At what biaxial strain in the (0001) plane is the volume per atom of Mg2Zn4Se5S (P3m1) equal to 23.9 Å³, within 0.1 Å³? We settle this with MACE-MPA-0+D3(BJ) calculations in MACE 0.3.16. Calculations can be done at -0.8, 0, +0.8 and +1.6 % and at no other settings.

At 0 %, the first result is 23.4 Å³. So far the result is too low. We know that stretching a crystal usually gives it more volume. That points us to +0.8 %, and this run gives 23.6 Å³. Drawing a straight line through the last two results, we expect the target at about +2.00 %. At +1.6 %, the nearest setting we can use, the result is 23.9 Å³. That meets the target, so we stop after three runs.